We searched for the pressure that brought the mean nearest-neighbour distance of Pt (fcc) to 2.7426 Å, within 0.0020 Å, using EAM calculations in LAMMPS. Calculations were possible only at 0, 5, 10 and 15 GPa, so the search was restricted to these settings.

The first run, at 5 GPa, gave 2.7563 Å. The next setting followed from physics: pressure usually brings the atoms closer together. As the value was too high, we ran 10 GPa, which gave 2.7420 Å. The value fell within the tolerance around the target of 2.7426 Å, which ended the search.